Search among 10 crystals that contain lanthanum for an elastic constant C33 of 97.87 GPa, within 10.00 GPa. Method: PBEsol in the unnamed plane-wave code, one candidate per run. The table below lists the volume per atom of every candidate, taken from earlier calculations.

| candidate | structure | volume per atom (Å³) |
|---|---|---|
| LaSc2BiO6 | R3 | 13.320 |
| LaAuPb | P6_3mc | 26.309 |
| LaAuSb2 | P4/nmm | 25.289 |
| La2SnPbO6 | R-3 | 15.875 |
| NaLaTi2O6 | P4/mmm | 11.537 |
| Na2La2Si3O10 | I4/mmm | 10.686 |
| LaZnSi | P6_3/mmc | 21.727 |
| La2MgSiO6 | R-3 | 10.942 |
| LaScFeBiO6 | R3 | 12.755 |
| CaLa2Se4 | I-42d | 25.251 |

The choice relies on earlier results for crystals that contain lanthanum: where the volume per atom is larger, the elastic constant C33 is mostly lower.

Starting with Na2La2Si3O10, the calculation gives 202.91 GPa. Too high. Next is La2SnPbO6, with the larger volume per atom of 15.875 Å³, giving 116.51 GPa. Above target. LaZnSi, whose volume per atom is larger at 21.727 Å³, gives 122.12 GPa. Against the rule of thumb, LaZnSi lies further from the target. So volume per atom does not decide alone. The search goes on. A candidate with a larger volume per atom should bring the value down. The next one is CaLa2Se4, whose volume per atom is 25.251 Å³, and it gives 113.94 GPa. Too high. Next is LaAuPb, with the larger volume per atom of 26.309 Å³, giving 91.26 GPa. This crystal is the one sought. Search complete.